**Search over biaxial strain in the (111) plane for a target minimum direct gap in Mg3CdO4 (Pm-3m)**

We look for the biaxial strain in the (111) plane that gives Mg3CdO4 (Pm-3m) a minimum direct gap of 2.875 eV, to within 0.008 eV, using PBE in SIESTA. We can run the calculations only at -1.5, -1, -0.5 and 0 %.

Starting point 0 %. Result: 2.857 eV. Since the first run already uses an extreme setting and its value is too low, the search can only move one way. -1 % is next and gives 2.934 eV. We narrow in between -1 % and 0 % with a run at -0.5 %, which yields 2.896 eV. The target of 2.875 eV lies between the results for -0.5 % and 0 %, which are neighbouring settings, but neither result falls within the tolerance. The closest is 0 %, with 2.857 eV. A straight line between the two results reaches the target at about -0.23 %. The search ends without a match.